## Setting the thickness of a film with (100) faces to obtain a target work function for NbWSi2Ge2 (C2/m)

The task is to find the thickness of a film with (100) faces at which NbWSi2Ge2 (C2/m) has a work function of 4.26 eV, to within 0.01 eV, using calculations with PBEsol in GPAW 26.7.0. Only 4.1, 8.1, 12.2 and 16.3 Å are available as settings for the runs, and any answer must be chosen from among them.

As a starting point we take 4.1 Å, and the result is 4.44 eV.

Since the first run already sat at an end of the range and came out too high, the search can only move the other way. 8.1 Å gives 4.29 eV.

We are closer now, but not yet there, so we continue in the same direction to 12.2 Å and obtain 4.28 eV.

The direction was right, the distance too small. Going on to 16.3 Å, we get 4.26 eV.

This meets the target of 4.26 eV within the tolerance, and the search is complete.

The following table gathers the runs just described, keeping the order in which they were done.

```
thickness (Å)  work function (eV)
4.1                          4.44
8.1                          4.29
12.2                         4.28
16.3                         4.26
```